# Finding the isotropic strain at which Ge (Pm-3n) reaches the wanted shortest interatomic distance

The task is to find the isotropic strain giving Ge (Pm-3n) a shortest interatomic distance of 2.644 Å, to within 0.005 Å. Runs are done with PBE in the unnamed plane-wave code. Only the settings -2.4, 0, +1.02 and +1.49 % are available for runs.

At 0 %, the first run gives 2.709 Å.

So far the result is too high, and stretching the lattice lengthens the bonds. The search therefore moves to -2.4 %, giving 2.644 Å.

This is within tolerance of the target, so the search ends.